Using UPET with PET-OMat-S, several runs were made to find the pressure at which Ti6NbN7 (R-3m) has a mean nearest-neighbour distance of 2.124 Å, allowing a difference of 0.001 Å. Only a fixed set of settings is available for the runs, namely 0, 3, 6 and 9 GPa.

The value at 9 GPa, the first setting tried, is 2.109 Å. The current result is too low. From physics it is known that pressure usually brings the atoms closer together. Following this, the next run used 3 GPa and gave 2.124 Å. The result is within the tolerance, so the search is complete after two runs.